Search for a target formation energy among crystals that contain niobium

Calculations with PBEsol in VASP 6.6.1 are used to find which of 9 crystals that contain niobium has a formation energy of -0.49 eV/atom to within 0.10 eV/atom, treating one candidate at a time. The mean nearest-neighbour distance of each candidate is known from earlier calculations and is listed below.

```
candidate	structure	mean nearest-neighbour distance (Å)
Rb3NbO8	I-42m	1.86
Sc2TaNbO8	Pnc2	1.96
Zr2Hf2Nb2C3N3	Pm	2.23
LiNbSO2	Cc	2.00
NbGaF8	Cmmm	1.85
NbWMoSi6	Fmm2	2.61
YNbCS	R3m	2.36
NbMo3	Fm-3m	2.74
TaNb3Bi2P2	Pmm2	2.64
```

Earlier results for crystals that contain niobium show that those with a larger mean nearest-neighbour distance mostly have a higher formation energy. This guides the choice of candidates. The search starts with Sc2TaNbO8, for which the calculation gives -3.16 eV/atom. Because the result lies below the target, the choice falls on a crystal with a larger mean nearest-neighbour distance, namely NbMo3 (2.74 Å). The calculated value is -0.09 eV/atom. A straight line through the last two results puts the target at a mean nearest-neighbour distance of about 2.64 Å. Of the remaining candidates, TaNb3Bi2P2 comes closest (2.64 Å), and it gives -0.25 eV/atom. As the value is too high, a candidate with a smaller mean nearest-neighbour distance is selected, namely NbWMoSi6, with 2.61 Å. Its result is -0.54 eV/atom. The result matches the target of -0.49 eV/atom within the tolerance, so this crystal is the one sought, found after four runs.